This section determines the biaxial strain in the (110) plane for which the band gap of ZrHfSi2O8 (I-4m2) is 4.604 eV within 0.004 eV. All runs use PBE in VASP. Runs are available at -1, -0.5, 0, +0.5 and +1 % and at no intermediate or further settings.

At -0.5 %, the first calculation gives 4.691 eV. Because the value is too high and one point does not give the direction, the next run is at +0.5 %. The result is 4.647 eV. A straight line through the last two runs reaches the target at about +1.48 %. The nearest available setting is +1 %, which gives 4.604 eV. This is sufficiently close to the target of 4.604 eV, so the search ends after three runs.